Identification of a crystal with a target formation energy among crystals of space group Pa-3

The aim was to find which of 8 crystals of space group Pa-3 has a formation energy of -0.2093 eV/atom to within 0.0100 eV/atom. Candidates were calculated one after another with the unnamed plane-wave code at the PBE level. The following table lists the candidates together with their volume per atom, taken from earlier calculations.

```
candidate  volume per atom (Å³)
PtAs2                     18.53
GaAs                      21.88
PdSe2                     20.52
PtP2                      15.87
MoTe2                     25.76
PtSb2                     23.45
PtBi2                     26.57
PdTe2                     24.95
```

The choice of the next candidate was based on earlier results for crystals of space group Pa-3, according to which a larger volume per atom is mostly accompanied by a higher formation energy.

The search was started with MoTe2, giving 0.0956 eV/atom. Since the value exceeded the target, PdSe2, with a smaller volume per atom of 20.52 Å³, was calculated next, yielding -0.2582 eV/atom. Fitting a straight line to the last two results pointed to a volume per atom of about 21.24 Å³. Next was GaAs, with 21.88 Å³, the nearest available. Result: -0.2063 eV/atom. This crystal is therefore the one that was sought, and the search was ended.